Goal: which of 8 films that contain aluminium has an ionisation energy of 7.07 eV, within 0.02 eV? Ionisation energy calculated one candidate at a time, with PBEsol in VASP. Structures were relaxed beforehand with a different method, LDA. Known from earlier runs: the band gap of each candidate. See the table.

\begin{tabular}{lrrr}
\hline
candidate & crystal structure & film & band gap (eV) \\
\hline
AlAgTe2(110) & I-42d & 13.2 Å & 1.394 \\
NbAlO4(010) & Cmmm & 9.7 Å & 1.457 \\
Al2GaP3(11-20) & P3m1 & 9.6 Å & 0.874 \\
AlB3As2P2(11-20) & R3m & 8.5 Å & 0.317 \\
Al2SbAs(11-20) & R3m & 14.6 Å & 0.409 \\
AlGaInAs3(11-20) & P3m1 & 8.1 Å & 1.021 \\
AlIn3As4(010) & Cm & 10.5 Å & 0.755 \\
AlInSbAs(11-20) & P3m1 & 8.5 Å & 0.998 \\
\hline
\end{tabular}

We pick using a trend seen before in films that contain aluminium. Those with a larger band gap mostly have a higher ionisation energy. The trend is not assumed beyond films that contain aluminium.

First candidate: AlAgTe2(110). Ionisation energy: 5.34 eV. Too low a result points to a larger band gap, and NbAlO4(010), at 1.457 eV, is calculated next, yielding 7.06 eV. So this crystal meets the target of 7.07 eV. Search finished after two runs.